Finding the strain along [001] under uniaxial stress that gives AlCo (Pmm2) a chosen density of states near the Fermi level

For AlCo (Pmm2) we are looking for the strain along [001] under uniaxial stress that gives a density of states near the Fermi level of 0.83 states/eV per atom, with a tolerance of 0.01 states/eV per atom. The calculations use PBE in SIESTA 5.4.2. The list of possible settings is short: -2.25, -1.5, -0.75 and 0 %. Nothing outside that list can be run.

We begin at 0 %, which gives 0.76 states/eV per atom. Starting at the edge of the available settings gave a value below what we want. Nothing lies past that edge, so the search can only continue inward, with -1.5 %. That run gives 0.84 states/eV per atom. This result is close enough to the target of 0.83 states/eV per atom, which ends the search. Interpolating between the runs, the value of exactly 0.83 states/eV per atom would sit at about -1.312 %.